**Screening crystals of space group Pnnm by Debye temperature**

Which of 8 crystals of space group Pnnm has a Debye temperature of 169.16 K, within 10.00 K? Candidates are calculated one at a time with MACE-MPA-0 using MACE 0.3.16. For reference, the table gives the mean nearest-neighbour distance of all candidates. The numbers are from earlier calculations.

```
candidate  mean nearest-neighbour distance (Å)
MgNb2S4                                 2.4886
LaAuS2                                  2.4783
MgGe2B2                                 2.1550
CuAuSn2                                 2.7159
Mg3B2S6                                 2.0293
LaAuSe2                                 2.6060
InTe                                    2.8750
Mg3B2Se6                                2.1743
```

For crystals of space group Pnnm, earlier data link mean nearest-neighbour distance and Debye temperature in opposite directions. A larger mean nearest-neighbour distance mostly comes with a lower Debye temperature. The search follows this link.

For InTe, the first candidate, the Debye temperature is 133.11 K. This is too low. So a crystal with a smaller mean nearest-neighbour distance is next: CuAuSn2, with 2.7159 Å. It gives 175.00 K. The search is complete after two runs. This crystal meets the target.